Objective: one of 10 crystals that contain silicon with a band gap of 1.99 eV, to within 0.03 eV. Method: B3LYP in PySCF, one candidate per run. The calculations used structures relaxed at the r2SCAN level. For guidance, the already known mean atomic mass of the candidates is tabulated below.

| candidate | structure | mean atomic mass (u) |
|---|---|---|
| SiSn | P3m1 | 73.4 |
| Si3Ge2Sn | P3m1 | 58.0 |
| SiGeSn2 | P-4m2 | 84.5 |
| SiSn | wurtzite | 73.4 |
| CdSiAs2 | I-42d | 72.6 |
| Si5Ge3 | Pm | 44.8 |
| Si3Ge | P3m1 | 39.2 |
| Si3Ge5 | P-43m | 55.9 |
| SiC | zinc blende | 20.0 |
| LiAlSi | half-Heusler | 20.7 |

The selection is guided by earlier results for crystals that contain silicon: in these, the band gap mostly falls as the mean atomic mass rises. Starting with SiSn (P3m1), the band gap is 1.33 eV. The result is too low. Next is a crystal with a lower mean atomic mass: Si3Ge, with 39.2 u. It gives 1.97 eV. The crystal therefore matches the target of 1.99 eV within tolerance, after two runs.